Question: which biaxial strain in the (001) plane gives Si2SnC3 (Cm) a volume per atom of 12.22 Å³, within 0.03 Å³? It is answered by runs with PET-OMat-S in UPET 0.3.1. At settings other than -1.5, -0.75, 0, +0.75 and +1.5 %, no runs are possible.

A first calculation at 0 % yields 12.36 Å³. Here the value is too high. It is known that stretching a crystal usually gives it more volume, so -1.5 % is chosen next. The run gives 12.05 Å³.

Next comes -0.75 %, the available setting nearest to -0.68 %, where a straight line through the last two runs reaches the target. It gives 12.20 Å³. The search therefore ends here, after three runs, with a result close enough to 12.22 Å³.